### Selection of a crystal with a target maximum gap near the Fermi level from lead-doped crystals

From a set of 15 lead-doped crystals, a crystal with a maximum gap near the Fermi level of 0.806 eV, allowing a deviation of 0.100 eV, is to be found. Each candidate is calculated individually in the unnamed plane-wave code at the r2SCAN+rVV10 level. The distance to the site's neighbours of each candidate, known from earlier calculations, is listed below.

```
candidate   crystal structure                      defect  mean distance to neighbours (Å)
HgSe                   P3_221  Pb-doped, cell of 24 atoms                           2.9713
InCuO2                   R-3m  Pb-doped, cell of 28 atoms                           2.3658
Sr4SnO6                  R-3c  Pb-doped, cell of 44 atoms                           2.1937
Sb2Te2Se                 R-3m  Pb-doped, cell of 35 atoms                           3.1096
Y2O3                     Ia-3  Pb-doped, cell of 40 atoms                           2.3642
NbInO4                   P2/c  Pb-doped, cell of 24 atoms                           2.2926
KSbO3                     R-3  Pb-doped, cell of 40 atoms                           2.7103
LiH                 rock salt  Pb-doped, cell of 54 atoms                           2.3128
ZnGa2O4                spinel  Pb-doped, cell of 28 atoms                           2.2541
Ba3HfTi2O9               Pmm2  Pb-doped, cell of 30 atoms                           2.9059
GaTlSeS                 P-6m2  Pb-doped, cell of 32 atoms                           2.9517
GaCuSiO4                   Cc  Pb-doped, cell of 42 atoms                           2.3623
BN                   P6_3/mmc  Pb-doped, cell of 48 atoms                           2.2270
GeSb2Te4                  R3m  Pb-doped, cell of 28 atoms                           3.0421
AlAgO2                 Pna2_1  Pb-doped, cell of 32 atoms                           2.1464
```

For lead-doped crystals, it is known from earlier results that a larger distance to the site's neighbours is mostly accompanied by a smaller maximum gap near the Fermi level. This trend is used to select the next candidate. The search starts with Pb-doped BN, which gives 3.340 eV. A larger distance to the site's neighbours is sought in the next candidate because the last result lies above the target. This leads to Pb-doped HgSe, with 2.9713 Å, which gives 0.829 eV. This crystal is therefore accepted as the one looked for, and the search is concluded.